This section asks what strain along [001] under uniaxial stress brings the band gap of Ba3HfTi2O9 (Amm2) to 2.256 eV. A tolerance of 0.009 eV applies, and the calculations use PBE in GPAW. Runs can be carried out at -1, 0, +1 and +2 %, and at no other setting.

A first run at +1 % gives 2.323 eV. Since the value is too high and one run gives no trend, a further run follows at -1 %. It gives 2.218 eV.

A linear estimate from the last two results points to about -0.3 %. The closest setting that can be used is 0 %. It yields 2.262 eV. This lies within the tolerance of the target, and the search ends.